### Finding a specified band gap among crystals that contain silicon

We look for a crystal among 10 crystals that contain silicon whose band gap is 5.952 eV, to within 0.070 eV. Each candidate is calculated separately with r2SCAN, using the unnamed code.

Earlier calculations already give the formation energy for every candidate. These values are collected in the following table.

| candidate | formation energy (eV/atom) |
|---|---|
| BaSrSi4 (C222_1) | −0.4291 |
| Ru4Si3Ge (P2_1) | −0.5512 |
| MgZnSiS4 (Imma) | −0.8784 |
| Cd2SiO4 (Pbam) | −1.8714 |
| Nb4WSi5 (R-3m) | −0.0666 |
| Si5GePb2 (Cm) | 0.2766 |
| SiGeSn (Cm) | 0.0795 |
| HfSiO4 (I4_1/amd) | −3.4569 |
| LaZnSi (P6_3/mmc) | −0.7267 |
| AuSi (NiAs type) | 0.2118 |

Earlier results for crystals that contain silicon show that those with a higher formation energy mostly have a smaller band gap. This guides the choice of the next candidate.

We begin with Si5GePb2. Result: 0.000 eV. The result is below the target. We therefore choose a candidate with a lower formation energy, namely HfSiO4 (−3.4569 eV/atom), and obtain 5.997 eV. The search is complete: this is the crystal we were after, found after two runs.